Target: a mean nearest-neighbour distance of 2.10 Å, within 0.04 Å. Candidates: 13 crystals that contain zinc. Each is calculated in turn with PBEsol in VASP. The mean atomic mass of each candidate is already known:

| candidate | structure | mean atomic mass (u) |
|---|---|---|
| ZnCdAsCl | P-6m2 | 72.04 |
| MgZn2Cd3S6 | P3m1 | 57.05 |
| Zn2Hg2P2BrCl | P3m1 | 88.66 |
| Zn6Te5Se | Cmmm | 92.44 |
| ZnCuP | half-Heusler | 53.30 |
| ZnTl3 | Imm2 | 169.63 |
| Zn3Ga2 | R-3m | 67.12 |
| Ti6ZnSn | P-6m2 | 58.91 |
| Zn4TeSeS2 | Cm | 66.53 |
| Zn5CdW2N8 | P1 | 57.44 |
| Mg2Zn3Se2S3 | R3m | 49.89 |
| ZnF2 | P4_2/mnm | 34.46 |
| ZrZnAl2N4 | Pm | 33.32 |

In earlier results for crystals that contain zinc, mean atomic mass and mean nearest-neighbour distance mostly rise together. A candidate with a higher mean atomic mass is therefore expected to have a larger mean nearest-neighbour distance. First: ZnTl3. Result: 2.92 Å. That is too high, so the next candidate has a lower mean atomic mass: ZnCdAsCl, at 72.04 u. It gives 2.63 Å. Above the target. ZrZnAl2N4 has a lower mean atomic mass, 33.32 u, and gives 1.92 Å. By a straight line through the two latest results, the target lies near a mean atomic mass of 43.14 u. Mg2Zn3Se2S3, at 49.89 u, is nearest and gives 2.38 Å. A linear estimate from the last two results gives a mean atomic mass of about 39.80 u. The closest remaining candidate is ZnF2, with 34.46 u. It gives 2.03 Å. After five runs, no match has been found. The results and the guiding rule place the mean atomic mass of the wanted crystal between 34.46 u and 49.89 u, but no untried candidate lies in that interval. The nearest value came from ZnF2: 2.03 Å.